**Tuning the volume per atom of Ga5InP6 (Cm) by biaxial strain in the (001) plane**

At which biaxial strain in the (001) plane does Ga5InP6 (Cm) have a volume per atom of 21.034 Å³, to within 0.050 Å³? We address this with PET-OMat-S+D3(BJ) calculations in UPET. Only the settings -1.5, 0, +1.5 and +3 % were available for the runs.

We begin at +1.5 %. The result is 21.376 Å³.

The result so far is too high. It is known that stretching a crystal usually gives it more volume. The next run therefore uses -1.5 %. It gives 20.683 Å³.

A straight line through the last two runs reaches the target at about 0.0 %. The nearest available setting is 0 %. It gives 21.038 Å³.

This is close enough to the target value of 21.034 Å³. The search therefore ends.